We look for a crystal among 11 crystals of space group Imm2 with a minimum direct gap of 0.45 eV, to within 0.06 eV. Each run covers one candidate, with PBE in VASP 6.6.1.

Known volume per atom of the candidates, from earlier calculations:

```
candidate   volume per atom (Å³)
B5SbP4                    12.882
Si3Ge3N8                   9.314
ZnCd2Te2Se                31.789
Al4InSb5                  31.370
Al5SbP4                   22.452
AlGaBP3                   17.558
Al5As2P3                  21.879
Ga5SbP4                   22.429
Cd4PbSe5                  31.781
AlIn2SbP2                 27.460
Mg4Zn3O7                   9.855
```

In earlier results for crystals of space group Imm2, the minimum direct gap is mostly smaller where the volume per atom is larger. This is used to pick candidates.

Run 1, Mg4Zn3O7: 2.25 eV.

The result is above the target, so the next candidate has a larger volume per atom. Cd4PbSe5, at 31.781 Å³, gives 1.38 eV.

Since the value is too high, we pick ZnCd2Te2Se, whose volume per atom is larger at 31.789 Å³. The result is 0.48 eV.

This is the crystal that was looked for, and the search ends.